**Crystals of three elements: selection by band gap**

The search covers 15 crystals of three elements and seeks a band gap of 3.971 eV, within 0.200 eV. Each step is one PBEsol calculation in VASP 6.6.1. The geometries come from a prior relaxation with PBE. The table lists the known mean atomic mass of each candidate.

```
candidate,mean atomic mass (u)
In7AsP6 (Imm2),76.0
HfNb3O8 (Immm),48.8
MgGeO3 (R-3),29.0
Ba2SnO4 (I4/mmm),65.3
Si2CO6 (C222),18.2
Si6Ge5Sn (Cm),54.2
Ta6Si2B (P-62m),128.1
W3TeO12 (Pmmm),54.4
Fe3Ni2Pt (C2/m),80.0
AlGa5N6 (P3m1),38.3
SrSnO3 (Imma),50.9
Nb8AsP7 (C2),64.7
Co5Pd3Si8 (Cm),52.4
ScZn3Ag4 (Im-3m),84.1
TiVSi2 (Cmmm),38.7
```

For crystals of three elements, a higher mean atomic mass has mostly gone with a smaller band gap in earlier results, and the choice follows this.

The search starts with Si6Ge5Sn, which gives 0.171 eV. The result is below the target. A lower mean atomic mass is needed, so Si2CO6 (18.2 u) comes next and gives 5.670 eV. Drawing a straight line through the last two results gives a mean atomic mass of about 29.3 u. The closest remaining crystal is MgGeO3, at 29.0 u, with 3.582 eV. After three runs, the search ends without a match. The results so far and the rule that guided the search put the wanted mean atomic mass between 18.2 u and 29.0 u, but no untried candidate falls in that range. The closest result was that of MgGeO3, at 3.582 eV.